**Tuning the density of MgZn5O6 (R3) by pressure**

At which pressure does the density of MgZn5O6 (R3) come to 5.11 g/cm³, within 0.01 g/cm³? Calculations with optB88-vdW in SIESTA answer this. Runs are available only at the following settings: 0, 2, 4 and 6 GPa.

At 0 GPa, the starting point, the result is 5.04 g/cm³. The value so far is too low. Since pressure raises the density, the next setting to try is 2 GPa, and it gives 5.11 g/cm³. The result lies within the tolerance, and the search is finished.